Question: which of 8 crystals that contain caesium reaches a band gap of 2.21 eV, within 0.20 eV? I compute candidates one by one using vdW-DF-cx in VASP 6.6.1. Structures had been relaxed with PBEsol prior to these runs. The table shows the mean atomic mass, which is known for all candidates.

| candidate | mean atomic mass (u) |
|---|---|
| Cs4ZnHgCl8 (Pm) | 77.2 |
| CsGeI2Cl (Pmm2) | 99.0 |
| Cs2HgCl4 (P2_1) | 86.9 |
| CsGeI2Br (Pmm2) | 107.8 |
| Cs2PNO6 (Pm) | 40.7 |
| Cs2ZnCl4 (P2_1/m) | 67.6 |
| CsCNO (Pnma) | 43.7 |
| CsGeI2F (Pm) | 95.7 |

Earlier results for crystals that contain caesium show that those with a higher mean atomic mass mostly have a smaller band gap. I use this to guide the choice. Starting with CsGeI2F, I obtain 0.94 eV. That is too low, so I turn to a crystal with a lower mean atomic mass: Cs4ZnHgCl8, at 77.2 u. It gives 3.13 eV. Fitting a straight line to the last two results gives a mean atomic mass of about 85.0 u. The nearest candidate left is Cs2HgCl4, at 86.9 u, which gives 2.96 eV. The search closes without a hit. Aiming at 2.21 eV, I expected the wanted mean atomic mass to fall between 86.9 u and 95.7 u, following the results so far and the search rule. No candidate left untried falls in that range. My closest result was 2.96 eV, for Cs2HgCl4.